To find a crystal with a Debye temperature of 172.14 K within 20.00 K among 14 crystals of three elements, candidates are calculated one after another with PET-OMat-S in UPET 0.3.1.

For each candidate, the volume per atom is known from earlier calculations and appears in the following table.

```
candidate,structure,volume per atom (Å³)
Zn4HgS5,R3m,21.43
Zr5CrN6,Pmmm,11.68
InCuSe2,C2/m,21.41
NiCuSi,half-Heusler,13.34
Sc3AlN4,P-43m,13.60
NbPt2Mo5,P-4m2,15.99
AlNi6Au,P4/mmm,11.90
In2CoNi2,P3m1,16.03
NiAgRu2,P4/mmm,13.92
AuPtSn2,P-3m1,22.19
TiNb4N5,C2/m,10.79
Hf2GaRh,Pmmm,17.92
FeRuSi4,Pmma,13.58
Ti3Al3Ru2,Pmm2,15.08
```

For crystals of three elements, earlier results link a larger volume per atom with a lower Debye temperature in most cases, which indicates where to look next.

InCuSe2 comes first and gives 209.17 K.

The value is too high, which points to a larger volume per atom. The next candidate, AuPtSn2 at 22.19 Å³, gives 160.99 K.

With this result the crystal sought is found, and no further candidates are examined.